Tuning the mean nearest-neighbour distance of ZrHf2VO8 (Cmmm) by changing the biaxial strain in the (001) plane

In this example, the question is at which biaxial strain in the (001) plane the mean nearest-neighbour distance of ZrHf2VO8 (Cmmm) reaches 1.959 Å, within 0.002 Å. To answer it, we run calculations with PBEsol in VASP. You cannot pick any value you like here. Runs are possible at -3.6, -2.4, -1.2 and 0 %, and at no other settings.

To begin, a run at 0 % yields 1.996 Å. So far the value is too high. Since stretching a crystal usually moves its atoms apart, the next setting should lie on the side this points to, so we try -1.2 %. It gives 1.985 Å. From the last two runs, a linear estimate puts the target at roughly -4.0 %. We take -3.6 %, the nearest available setting, and obtain 1.959 Å. Here the result matches the target of 1.959 Å within the tolerance, and the search ends.